### Tuning the band gap of NaLaTi2O6 (P4/mmm) by strain along [110] under uniaxial stress

Which strain along [110] under uniaxial stress gives NaLaTi2O6 (P4/mmm) a band gap of 1.88 eV within 0.01 eV? Calculations with PBEsol in SIESTA answer this. Only -1.6, -0.8, 0, +0.8 and +1.6 % can be used as settings for the runs.

We start at −1.6 % and obtain 1.93 eV. Too high a value from the first run, made at the outermost setting, leaves one side to search. Running 0 % next yields 1.91 eV. A straight line through the last two runs reaches the target at about +2.40 %. The nearest available setting is +1.6 %, which gives 1.84 eV. The last two runs, joined by a straight line, point to about +0.69 %. At +0.8 %, the nearest setting available, the result is 1.88 eV. That matches the target of 1.88 eV within the tolerance, and the search stops here.